This memo reports a search among 12 crystals that contain lithium for one with a minimum direct gap of 2.53 eV, to within 0.10 eV. Candidates are calculated one after another with PBEsol using VASP.

For each candidate, the volume per atom is already known from earlier calculations:

| candidate | structure | volume per atom (Å³) |
|---|---|---|
| Li2CO3 | C2/m | 8.870 |
| Li2InBiS4 | C2/m | 19.535 |
| CaLi2SiO4 | I-42m | 10.200 |
| Li5AgSO2 | P4/mmm | 12.899 |
| Li2WSnO6 | R3 | 10.443 |
| Li3BiO4 | I-43m | 10.250 |
| NaLi2AgH8N4 | C2 | 9.598 |
| Li3Bi | Fm-3m | 18.337 |
| Li8PbO6 | R-3 | 9.224 |
| SrLi2SiO4 | P3_121 | 11.260 |
| KLiAgI3 | Pmm2 | 34.486 |
| Li2HgGeO4 | C222_1 | 12.607 |

For crystals that contain lithium, earlier results link a larger volume per atom to a smaller minimum direct gap in most cases. The choice of candidates follows that trend.

Starting with NaLi2AgH8N4 gives a minimum direct gap of 2.76 eV. Next, Li2WSnO6, picked for its larger volume per atom of 10.443 Å³ because the last value was too high. It returns 3.01 eV. The result for Li2WSnO6 moved away from the target, against the rule of thumb, so volume per atom is not all that counts. The search continues. With the result too high, the search moves to Li5AgSO2, whose volume per atom is 12.899 Å³, a larger value. It yields 2.56 eV. The crystal meets the requirement, so no further candidates are checked. Total: three runs.